The question was which of 8 crystals that contain oxygen had a longitudinal speed of sound of 6.035 km/s, within 0.200 km/s. It was answered by SevenNet-0 calculations in SevenNet 0.13.0, one candidate after another.

Known values of mean atomic mass for the candidates are listed below.

```
candidate   structure  mean atomic mass (u)
NbCuO3           R-3c                 40.89
YSc2AlO6          R-3                 30.18
KLaSn2O6       P4/mmm                 51.14
YInO3             R32                 50.34
KBa4Sb3O       I4/mcm                107.74
ZrAl2PbO6      P4/mmm                 44.84
GaBi3O6            R3                 79.27
Ba2SrTi3O9      P-3m1                 43.32
```

The choice of the next candidate was guided by earlier results for crystals that contain oxygen: in these, a higher mean atomic mass was mostly found together with a lower longitudinal speed of sound. The search began with ZrAl2PbO6, whose longitudinal speed of sound came out as 6.812 km/s. The value exceeded the target, so the search moved to a higher mean atomic mass, taking KLaSn2O6 (51.14 u). It gave 6.213 km/s. The value was within the tolerance, so this crystal was taken as the result of the search.